**Determination of the share of Sn replaced by Ca yielding a specified density for SnSe (rock salt)**

The question is at which share of Sn replaced by Ca the density of SnSe (rock salt) comes to 5.6 g/cm³, within 0.1 g/cm³. It was answered by calculations with PBEsol using SIESTA. No settings other than 0, 25, 50, 75 and 100 % can be used in the calculations.

A first run was made at 50 % and gave 5.0 g/cm³. As the value was too low and the direction of change was not yet known, a second run was made at 100 %. It gave 3.9 g/cm³.

According to a straight line through the two latest results, the target lies at about 23 %. At 25 %, the nearest possible setting, 5.5 g/cm³ was obtained. This result is within the tolerance, so the search was concluded.